Which of 15 crystals of space group Fm-3m that contain oxygen has a lattice parameter a of 8.24 Å, within 0.02 Å? To answer this, the lattice parameter a was calculated one candidate at a time using PET-OMAD-S in UPET. Each candidate is listed below together with its mean atomic mass, which was known in advance.

| candidate | mean atomic mass (u) |
|---|---|
| Rb2TaNbO6 | 54.08 |
| CaMoPb2O6 | 64.64 |
| Ba2ZrGeO6 | 53.45 |
| TaAlGe2O6 | 44.92 |
| Ba2NbAlO6 | 49.05 |
| TiTaGe2O6 | 47.01 |
| Ba2LiOsO6 | 56.78 |
| Ba2TiTaO6 | 59.95 |
| Sr2VInO6 | 43.70 |
| Ca2ZnWO6 | 42.54 |
| Sr2TaInO6 | 56.70 |
| Sr6ZrO8 | 49.66 |
| Ba2HfTiO6 | 59.70 |
| MgPb2TeO6 | 66.23 |
| K2TaNbO6 | 44.80 |

For crystals of space group Fm-3m that contain oxygen, earlier results indicate that a higher mean atomic mass usually goes together with a larger lattice parameter a. This helped in deciding which candidate to try. Starting with Ba2TiTaO6, the lattice parameter a comes out as 8.06 Å. As this is too low, a crystal with a higher mean atomic mass was needed, so CaMoPb2O6 (mean atomic mass of 64.64 u) came next and gave 8.25 Å. This value is sufficiently close to the target, so this crystal is the one the search was aiming for.